Looking through films with (11-20) faces for a suitable ionisation energy

The task is to find which of 10 films with (11-20) faces comes to an ionisation energy of 4.574 eV, allowing 0.060 eV. The candidates are calculated with PBE+D4 in VASP, one at a time. For the relaxation of the crystal structures, PBE was used, a different method from the one behind these values.

From previous calculations, the band gap is known for all of the candidates. These values are collected in the table.

```
candidate           crystal structure    film  band gap (eV)
Zn3Se2S(11-20)                   P3m1   4.0 Å          2.540
CsRbI2(11-20)                    R-3m  13.5 Å          3.358
Cd2SeS(11-20)                    R-3m   7.9 Å          0.268
AlAgTe2(11-20)                   R-3m   8.2 Å          2.136
Al2Ga2InSb5(11-20)                R3m   8.9 Å          0.750
K2BrCl(11-20)                    R-3m   9.2 Å          3.995
LiAlS2(11-20)                     R3m   7.6 Å          2.608
Al5As3P2(11-20)                   R3m   8.0 Å          1.238
Sr2AgAuBi2(11-20)               P-6m2   4.9 Å          0.584
CdS(11-20)                   wurtzite   8.4 Å          1.847
```

For films with (11-20) faces, previous calculations suggest that a larger band gap usually goes together with a higher ionisation energy. The search made use of this trend.

K2BrCl(11-20) is calculated first, with a result of 5.664 eV.

The value is too high. The next choice is therefore AlAgTe2(11-20), which has a smaller band gap of 2.136 eV, and its result is 5.540 eV.

Since the result is above the target, a crystal with a smaller band gap is chosen next. This is Sr2AgAuBi2(11-20), whose band gap is 0.584 eV, and it gives 3.820 eV.

A straight line through the two latest results points to a band gap near 1.264 eV. The remaining candidate closest to this is Al5As3P2(11-20) (1.238 eV). The calculation yields 5.496 eV.

The last two results give a straight line. The target lies at a band gap of about 0.878 eV. Of the candidates left, Al2Ga2InSb5(11-20) is closest (0.750 eV). It gives 4.687 eV.

Since no untried candidate has a band gap between 0.584 eV and 0.750 eV, which is where the results and the search rule place the wanted crystal, the search ends without a result. Al2Ga2InSb5(11-20) came closest, with 4.687 eV.